Search among crystals of space group P-6m2 for a given maximum zone-centre phonon frequency without LO shift

Which of 10 crystals of space group P-6m2 has a maximum zone-centre phonon frequency without LO shift of 621 cm⁻¹, within 20 cm⁻¹? Candidates are calculated one after another with SevenNet-0, run in SevenNet. Values of bulk modulus from earlier calculations are given for each candidate in the table below.

| candidate | bulk modulus (GPa) |
|---|---|
| Co5Cu | 202.9 |
| MnCo3 | 208.7 |
| Hf4AlGaC2 | 128.2 |
| TaW2N3 | 368.5 |
| Gd2GaAu2Sb | 72.8 |
| Ba2AuPtAs2 | 57.0 |
| Gd2GaAu2P | 100.2 |
| Gd2GaAu2As | 90.9 |
| Ta3V2N5 | 280.5 |
| TaCdSe2 | 54.5 |

Earlier results for crystals of space group P-6m2 show that those with a higher bulk modulus mostly have a higher maximum zone-centre phonon frequency without LO shift. This was used to guide the choice.

TaCdSe2 is calculated first. Its maximum zone-centre phonon frequency without LO shift comes out as 258 cm⁻¹.

Since the last value falls short of the target, a candidate with a higher bulk modulus is chosen. MnCo3 (208.7 GPa) gives 307 cm⁻¹.

The value lies below the target. A higher bulk modulus is therefore sought, and TaW2N3, at 368.5 GPa, gives 658 cm⁻¹.

To bring the result down, Ta3V2N5 is calculated next, with a lower bulk modulus of 280.5 GPa. It gives 567 cm⁻¹.

Between 280.5 GPa and 368.5 GPa is where the bulk modulus of the wanted crystal is expected to lie, according to the results obtained and the rule followed. No untried candidate is found there, so the search is ended without a match. Of the crystals computed, TaW2N3 came closest, at 658 cm⁻¹. In total, four runs were made.